Finding the pressure that gives HgH4C3I2N (P-1) a desired lattice parameter a

Using UPET with PET-OMat-S+D3(BJ), we looked for the pressure at which HgH4C3I2N (P-1) attains a lattice parameter a of 4.0278 Å, accepting results within 0.0200 Å. Runs are available at 0, 2, 4 and 8 GPa and at no other settings.

A first run at 0 GPa returns 4.3156 Å.
The value so far is too high. Since pressure usually shortens the lattice parameters, the next run moved to 2 GPa, which gave 4.1334 Å.
From a straight line through the last pair of results, the target should be reached near 3.2 GPa. The nearest setting available to us is 4 GPa, and it yields 4.0248 Å.
This is close enough to 4.0278 Å to satisfy the tolerance, and the search stops at this point.